The task is to find a band gap of 4.56 eV, within 0.20 eV, among 10 crystals of space group R3c that contain oxygen. Candidates are calculated one at a time using r2SCAN in VASP.

Known values of the formation energy, from earlier calculations, are as follows:

```
candidate,formation energy (eV/atom)
CrSbO3,-1.8216
TiRuO3,-2.2668
KSn4P3O12,-2.1308
GaFeO3,-1.8252
RuSbO3,-1.0318
MnFeO3,-1.8058
VCrO3,-2.5274
ZnGeO3,-1.7305
ZnSiO3,-2.2981
YGaO3,-2.9938
```

Among crystals of space group R3c that contain oxygen, a higher formation energy has mostly gone with a smaller band gap in earlier results, and the search uses this as a guide.

We begin with GaFeO3, which gives 1.11 eV. To raise the value, the next candidate has a lower formation energy. This is YGaO3 at -2.9938 eV/atom, giving 4.58 eV. This is within the tolerance, so this crystal is the one sought.